In this example we have 14 crystals of space group P3_121 that contain oxygen and want to find one whose band gap is 5.22 eV, within 0.20 eV. The band gap is calculated for one candidate at a time, using r2SCAN in GPAW 26.7.0.

The following table lists the candidates together with their mean atomic mass, which is already known.

```
candidate	mean atomic mass (u)
TiO2	26.6
ZrO2	41.1
InNO4	32.1
AlNO4	17.5
BPO4	17.6
B2O3	13.9
SnO2	50.2
In2O3	55.5
BSbO4	32.8
AlAsO4	27.7
FePO4	25.1
BAsO4	25.0
InAsO4	42.3
HfO2	70.2
```

We can let earlier results guide the search. Among crystals of space group P3_121 that contain oxygen, those with a higher mean atomic mass have mostly shown a smaller band gap. To get started, we calculate In2O3 and obtain 0.83 eV. To bring the value up toward the target, we pick a crystal with a lower mean atomic mass, namely BAsO4 with 25.0 u. It yields 5.13 eV. That is close enough to 5.22 eV, which makes this crystal the one we wanted. We needed two runs to find it.